The question is which of 12 crystals that contain sodium has a band gap of 4.0 eV, within 0.2 eV. We calculate the band gap for one candidate at a time, with PBEsol in Quantum ESPRESSO 7.5. Structural relaxation was done beforehand, with PBE. Before the search, the mean atomic mass of each candidate is available. The values are these:

```
candidate              mean atomic mass (u)
NaInS (P4/mmm)                         56.6
NaYZr2O6 (Amm2)                        39.0
Na2IrO3 (C2/m)                         47.7
KNa3Ta2Nb2O12 (P-4m2)                  42.4
Na2PtC2 (P-3m1)                        53.0
Na2TaNbO6 (Fm-3m)                      41.6
NaBi (P4/mmm)                         116.0
NaInO (P4/mmm)                         51.3
Na2S (Pnma)                            26.0
NaAlO2 (R-3m)                          20.5
Na2BrCl (R-3m)                         40.3
NaLi3C2O6 (C2/m)                       13.7
```

For crystals that contain sodium, earlier results indicate that the band gap is mostly smaller when the mean atomic mass is higher. The next candidate is chosen with this in mind.

We start with NaYZr2O6 and obtain a band gap of 3.4 eV. Too low. The next candidate should have a lower mean atomic mass, so we take Na2S, whose mean atomic mass is 26.0 u. Result: 2.1 eV. Against expectation, the value for Na2S moved away from the target. We keep in mind that the mean atomic mass is only a rough guide and carry on. We are below the target and go to a lower mean atomic mass: the calculation for NaLi3C2O6, with a mean atomic mass of 13.7 u, yields 3.9 eV. This value matches the target of 4.0 eV, so the crystal is the one sought, and we stop here.